Tuning the lattice parameter a of LaTe (rock salt) by share of Te replaced by P

To find the share of Te replaced by P giving LaTe (rock salt) a lattice parameter a of 6.305 Å (tolerance 0.020 Å), a series of optB88-vdW calculations was run in CP2K 2026.2. Settings other than 0, 25, 50, 75 and 100 % cannot be run.

The search starts at 75 %, with a result of 6.185 Å.

Too low. With a single point the direction is undetermined, so 100 % is tried next and gives 6.065 Å.

The linear estimate is 50 %. The next run is therefore at 50 %, and it gives 6.298 Å.

The deviation from the target is within the tolerance, which ends the search.